We search 12 crystals of three elements for a minimum direct gap of 2.412 eV, allowing 0.200 eV. The minimum direct gap of each candidate is computed separately with PBE0@PBE in GPAW. Before these calculations, all structures were relaxed with a different method, r2SCAN.

The following table gives the known mean atomic mass for all candidates.

| candidate | structure | mean atomic mass (u) |
|---|---|---|
| LaAlO3 | I4/mcm | 42.78 |
| LiSi2N3 | Cmc2_1 | 17.52 |
| AlGa4As5 | Imm2 | 68.05 |
| CsAuI3 | I4/mmm | 142.12 |
| LaLuO3 | cubic perovskite | 72.38 |
| MgZn3O4 | Pm | 35.56 |
| MgHgS2 | R3m | 72.25 |
| ZrSO | half-Heusler | 46.43 |
| WMoO6 | Imma | 46.97 |
| B3SbAs2 | Imm2 | 50.67 |
| AlNO4 | P3_121 | 17.50 |
| Al2PN | P-4m2 | 24.74 |

Among crystals of three elements, a higher mean atomic mass has mostly gone with a smaller minimum direct gap in earlier results, and the search uses this as a guide.

The first candidate is Al2PN, and its minimum direct gap comes out as 3.233 eV. The result exceeds the target. We move to a higher mean atomic mass and take MgZn3O4 (35.56 u), which yields 3.681 eV. The result for MgZn3O4 moved away from the target, against the rule of thumb, so the mean atomic mass is not all that counts. The search continues. To bring the value down, the next candidate has a higher mean atomic mass. This is B3SbAs2 at 50.67 u, giving 2.696 eV. Too high. The next choice is MgHgS2, whose mean atomic mass of 72.25 u is higher, and its result is 2.339 eV. This is within the tolerance, so this crystal is the one sought.